Goal: a band gap of 0.50 eV (tolerance 0.10 eV) among 11 films that contain zinc. Method: PBEsol in the unnamed plane-wave code, one candidate per run. From earlier calculations I already have the mean nearest-neighbour distance for every candidate, as shown in the following table.

| candidate | crystal structure | film | mean nearest-neighbour distance (Å) |
|---|---|---|---|
| Th3LaZn2(110) | Fmm2 | 4.8 Å | 2.94 |
| Ca5Zn4Co6Si10(100) | – | 10 Å, Zn at the surface | 2.43 |
| Mg2ZnSe2S(100) | Cmc2_1 | 18.5 Å | 2.41 |
| ZnCdO2(11-20) | P3m1 | 16.8 Å | 1.99 |
| SrZn2Ag(110) | P4/mmm | 12.1 Å | 2.79 |
| SrZnGaPt(11-20) | R3m | 10.9 Å | 2.65 |
| Sr3Zn3Au11Pd4(100) | – | 11 Å, Pd at the surface | 2.71 |
| ScZnGaO4(11-20) | R3m | 4.9 Å | 1.91 |
| ZnGeO3(11-20) | R-3 | 5.0 Å | 1.86 |
| SrZn2Sb2(11-20) | P-3m1 | 4.5 Å | 2.75 |
| ZnCdHg4Se6(010) | Cm | 12.8 Å | 2.54 |

Among films that contain zinc, earlier results indicate that a larger mean nearest-neighbour distance usually comes with a smaller band gap. This tells me which candidate to try.

Starting candidate: Sr3Zn3Au11Pd4(100), result 0.00 eV. Since the value falls short of the target, I took ZnCdHg4Se6(010), whose mean nearest-neighbour distance is smaller at 2.54 Å. The result was 0.51 eV. With this result inside the tolerance, I have found the crystal, after two runs.